The question is which thickness of a film with (11-20) faces gives Cd2PCl (R3m) a minimum direct gap of 0.97 eV, within 0.06 eV. It was answered by calculations with WC in GPAW. The crystal structures were relaxed beforehand with r2SCAN, a different method from the one used for the values here. Calculations are available only at the following settings: 4.3, 6.5, 8.6 and 10.8 Å.

The first run, at 4.3 Å, gives 2.44 eV. The first run sat at one end of the available settings and its value came out too high. That leaves only the settings on one side, so the next run uses 8.6 Å, which gives 0.99 eV. That is close enough to the target of 0.97 eV, and the search ends.